At which biaxial strain in the (001) plane does GeSn3O8 (I-42m) attain an in-plane stress of 6.3 GPa, within 1.0 GPa? Rigid-ion Morse calculations in LAMMPS address this. We considered exclusively the values -2.4, -1.2, +1.2 and +2.4 %.

Initially, at +2.4 %, the value is 11.6 GPa. Physical reasoning sets the next step: more stretching needs more tensile stress. As the value is too high, the search continues at +1.2 % and obtains 6.1 GPa. This lies within the tolerance of the target, so the search ends after two runs.